Identification of a crystal with a prescribed longitudinal speed of sound among crystals that contain sulfur

Which of 9 crystals that contain sulfur has a longitudinal speed of sound of 3.8 km/s, within 0.1 km/s, is examined here with Stillinger-Weber in LAMMPS, the longitudinal speed of sound being calculated for one candidate at a time. For each candidate, the mean nearest-neighbour distance obtained in earlier calculations is given in the table below.

```
candidate	structure	mean nearest-neighbour distance (Å)
Zn2CdHgS4	Cm	2.39
Zn4Cd2Te2SeS3	Cm	2.46
Zn4CdHgS6	Pm	2.38
ZnCd4Se4S	Cm	2.53
Hg4Te2SeS	P-42m	2.63
ZnCd3Te3S	R3m	2.57
Hg6TeSe3S2	Pm	2.59
Zn3TeSeS	Imm2	2.46
Cd4TeSeS2	I-4	2.58
```

For crystals that contain sulfur, it is known from earlier results that the longitudinal speed of sound is mostly lower where the mean nearest-neighbour distance is larger. This relation served as a guide in the search.

The first crystal examined is Zn2CdHgS4, and its longitudinal speed of sound is 4.9 km/s. This result is too high, so a crystal with a larger mean nearest-neighbour distance is taken next: ZnCd4Se4S, with a mean nearest-neighbour distance of 2.53 Å. It gives 4.3 km/s. To lower the result, a crystal with a larger mean nearest-neighbour distance is selected: Hg6TeSe3S2 (2.59 Å). Its calculation yields 3.1 km/s. A linear estimate from the two most recent results suggests a mean nearest-neighbour distance of roughly 2.55 Å. The closest candidate left is ZnCd3Te3S, at 2.57 Å, which yields 3.8 km/s. This crystal is therefore the one that was sought, and the search was concluded after four runs.